Which of 12 crystals of space group Cmmm has a formation energy of −0.9034 eV/atom, within 0.1000 eV/atom? Calculations with PBEsol in Quantum ESPRESSO, one candidate at a time, can find out. The table below lists the volume per atom of each candidate, taken from earlier calculations.

```
candidate  volume per atom (Å³)
MoS2O9                   11.343
Hf3SiO8                  11.113
Zn2SnO4                  11.730
Ta2PdO6                  11.818
TaAlO4                   10.352
Nb4CN3                   10.652
AlAu                     16.463
FeCuBr4                  24.022
Al3Cu5                   12.364
ScInN2                   11.844
HfTa3                    18.456
LaSn2                    27.786
```

Previous results offer a hint for crystals of space group Cmmm: where the volume per atom is larger, the formation energy is mostly higher too.

The first candidate is Al3Cu5, and its formation energy comes out as −0.2110 eV/atom. Since the value is above the target, TaAlO4 follows, its volume per atom of 10.352 Å³ being smaller. It returns −2.9592 eV/atom. A straight line through the last two results puts the target at a volume per atom of about 11.857 Å³. Of the candidates left, ScInN2 comes nearest (11.844 Å³), and it gives −0.9405 eV/atom. This crystal fits, and the search ends here.